## Screening crystals of space group I4/mmm that contain oxygen for a target minimum direct gap

We search 15 crystals of space group I4/mmm that contain oxygen for a minimum direct gap of 0.9 eV, within 0.1 eV. One candidate is calculated at a time, with r2SCAN in the unnamed code. Earlier calculations give the volume per atom of every candidate. The values are listed below.

```
candidate     volume per atom (Å³)
MgZn4O5                        9.6
Bi2SeO2                       18.6
Ba2SnO4                       16.4
Sr2SiO4                       12.0
Ba3Y2O6                       18.7
Ba8Bi4H2O                     35.5
Ca2GeO4                       11.6
Na2La2Sn3O10                  14.0
Na2La2Ti3O10                  12.4
Zr3TiO8                       10.6
KCuO                          19.5
Ba2HfO4                       16.7
Li2Nb2PbO7                    11.8
SrO2                          13.9
Ba8As4H2O                     31.0
```

In earlier results for crystals of space group I4/mmm that contain oxygen, the volume per atom and the minimum direct gap mostly move in opposite directions. A larger volume per atom points to a smaller minimum direct gap. This guides the search.

The search begins with Na2La2Ti3O10, which gives 2.7 eV. Above the target, so we move to a larger volume per atom. KCuO has 19.5 Å³ and gives 1.7 eV. This is too high. So a crystal with a larger volume per atom is next: Ba8As4H2O, with 31.0 Å³. It gives 1.0 eV. This is the one that was looked for. The search stops after three runs.